This part of the data set asks which of 11 tin vacancies in crystals that contain carbon has a defect formation energy of 2.4 eV, within 0.1 eV. The defect formation energy is calculated for one candidate at a time with MACE-MPA-0 in MACE 0.3.16. For each candidate, the maximum shift of a host atom is already known from previous calculations. These values are listed below.

```
candidate    crystal structure                                                                                defect  max. shift of a host atom (Å)
Si3Ge2Sn2C3                R3m                                            Sn vacancy (4-fold site), cell of 29 atoms                           0.71
HfSn3C4                  P-43m                                                          Sn vacancy, cell of 31 atoms                           0.43
SiSnC2                   P-4m2                                                          Sn vacancy, cell of 31 atoms                           0.15
Zr2SnC                P6_3/mmc                                                          Sn vacancy, cell of 31 atoms                           0.02
SnC                     P6_3mc  Sn vacancy (site 1 of 2), +0.8% biaxial strain in the (0001) plane, cell of 31 atoms                           0.27
Si4SnC5                    R3m                                                          Sn vacancy, cell of 39 atoms                           0.18
Ge6SnC                    P3m1                                                          Sn vacancy, cell of 31 atoms                           0.34
Si5SnC6                   P3m1                                                          Sn vacancy, cell of 47 atoms                           0.21
Hf2SnC                P6_3/mmc                                                          Sn vacancy, cell of 31 atoms                           0.03
Ge2Sn5C3                  P3m1                                            Sn vacancy (site 1 of 5), cell of 29 atoms                           0.45
SnGeSiC                   P3m1                                            Sn vacancy (site 1 of 3), cell of 35 atoms                           0.46
```

Earlier results for tin vacancies in crystals that contain carbon show that those with a larger maximum shift of a host atom mostly have a higher defect formation energy. This guides the choice of candidates.

First, the Sn vacancy in Si4SnC5 is calculated. Its defect formation energy is 2.7 eV.

To bring the result down, the search picks a crystal with a smaller maximum shift of a host atom: the Sn vacancy in SiSnC2 (0.15 Å). It gives 2.4 eV.

This crystal fits the search, and no further candidates are needed.